We look for the share of Ti replaced by Sn that brings the volume per atom of BaTiS3 (P4mm) to 22.576 Å³, with a tolerance of 0.300 Å³. Each run uses SevenNet-l3i5 in SevenNet. For this task, you pick your runs from 0, 50, 75 and 100 % and from nothing else.

At 50 %, the first calculation yields 26.854 Å³. That is too high, and one run does not show which way to go, so the second run uses 0 %. It gives 22.732 Å³. That meets the target within the tolerance. The search ends here, after two runs.